Question: which of the 11 crystals that contain indium has a formation energy of -0.681 eV/atom, within 0.070 eV/atom? The formation energy is calculated with PBE+D3 in SIESTA 5.4.2, one candidate at a time. The table lists the mean nearest-neighbour distance of each candidate as obtained in earlier calculations.

| candidate | structure | mean nearest-neighbour distance (Å) |
|---|---|---|
| GaInO2 | R3m | 2.06 |
| AlGaInN3 | Cm | 1.96 |
| GaInS2 | R3m | 2.47 |
| GaInSe2 | R3m | 2.60 |
| LuInO3 | C2/m | 2.15 |
| AlGaIn2As4 | Cm | 2.52 |
| Ga2In3Sb3As2 | R3m | 2.69 |
| GaInSb2 | F-43m | 2.74 |
| Ba3In2S3O3 | Imm2 | 2.43 |
| In2AsP | P-4m2 | 2.61 |
| In2SeS | P-6m2 | 2.63 |

In earlier results for crystals that contain indium, the formation energy is mostly higher where the mean nearest-neighbour distance is larger. This is used to select among the candidates.

1. Run 1, AlGaIn2As4: -0.318 eV/atom.
2. Too high, so a crystal with a smaller mean nearest-neighbour distance is next: Ba3In2S3O3, with mean nearest-neighbour distance 2.43 Å. It gives -1.903 eV/atom.
3. Linear estimate from the last two results: mean nearest-neighbour distance about 2.50 Å. Closest remaining candidate: GaInS2, at 2.47 Å. Result: -0.685 eV/atom.

The target is -0.681 eV/atom, and this crystal meets it. Total: three runs.